Which of 10 crystals of space group C2/m that contain bismuth has a band gap of 1.05 eV, within 0.10 eV? Band gap is calculated one candidate at a time with PBE+D3(BJ) in CP2K. The volume per atom of each candidate is known from earlier calculations.

```
candidate     volume per atom (Å³)
Bi4SbBrO4                    20.46
BaBiO3                       17.18
Bi2Sb2Te3Se3                 30.46
K4AgAuBi2                    34.17
LiBiBr4                      29.62
BiSbS3                       24.00
Bi4AsBrO4                    19.52
Bi4PBrO4                     19.32
LiBiI4                       36.47
LiBiCl4                      25.45
```

Among crystals of space group C2/m that contain bismuth, a larger volume per atom has mostly gone with a larger band gap in earlier results. The choice follows this.

Run 1 is BaBiO3, with band gap at 0.00 eV. The value lies below the target, and a candidate with a larger volume per atom is taken: BiSbS3 (24.00 Å³), which gives 0.36 eV. The result is too low, so Bi2Sb2Te3Se3 follows, its volume per atom larger at 30.46 Å³. Result 0.00 eV. Against the rule of thumb, Bi2Sb2Te3Se3 lies further from the target. Volume per atom is not the whole story. Continuing. Since the value is too low, I choose a crystal with a larger volume per atom, namely LiBiI4 at 36.47 Å³. Its result is 2.01 eV. The last two results, joined by a straight line, reach the target at a volume per atom of approximately 33.60 Å³. The next candidate is therefore K4AgAuBi2 (34.17 Å³), giving 1.10 eV. This is the crystal sought, found after five runs.